The biaxial strain in the (0001) plane is varied for Zn2TeSe (P3m1). The aim is a volume per atom of 26.243 Å³, with a tolerance of 0.050 Å³. VASP 6.6.1 computes each run with PBEsol. The available settings are 0, +1, +2 and +3 %. No others can be used.

We start at 0 %. The result is 25.159 Å³. The value so far is too low. We know that stretching a crystal usually gives it more volume. The next setting is therefore +2 %. It gives 25.882 Å³. A linear estimate puts the target at about +3.0 %. The closest setting we can use is +3 %. This yields 26.250 Å³. That lies within the tolerance. The search took three runs.

The table lists every run described above, in the order in which it was made.

| strain (%) | volume per atom (Å³) |
|---|---|
| 0 | 25.159 |
| 2 | 25.882 |
| 3 | 26.250 |